A search was made for the pressure at which the lattice parameter b of Zn2CdSnO4 (Imm2) equals 5.59 Å to within 0.01 Å, using PBE+D3(BJ) as implemented in VASP. Only the settings 0, 2.5, 5 and 7.5 GPa can be examined, as the runs are restricted to these values.

At 2.5 GPa, the initial run yields 5.67 Å. It is known that pressure usually shortens the lattice parameters. As the result so far was too high, the search continued with 5 GPa, yielding 5.63 Å.

According to a linear estimate from the last two runs, the target lies near 7.5 GPa. At 7.5 GPa, the nearest setting available, the calculation yields 5.59 Å. That result falls within the tolerance, which brought the search to an end.